Target density for Al7GaP8 (R3m): search over biaxial strain in the (11-20) plane

At which biaxial strain in the (11-20) plane does the density of Al7GaP8 (R3m) come to 2.610 g/cm³, within 0.005 g/cm³? Calculations with PBEsol in VASP 6.6.1 are used to answer this. Runs can be performed at -1, 0, +1 and +2 %, and at no other setting.

At 0 %, the first run yields 2.573 g/cm³. It is known that stretching a crystal usually lowers its density. As the value was too low, the search moved to -1 %, and the result was 2.607 g/cm³. The run at -1 % gives 2.607 g/cm³, which meets the target of 2.610 g/cm³. The search took two runs.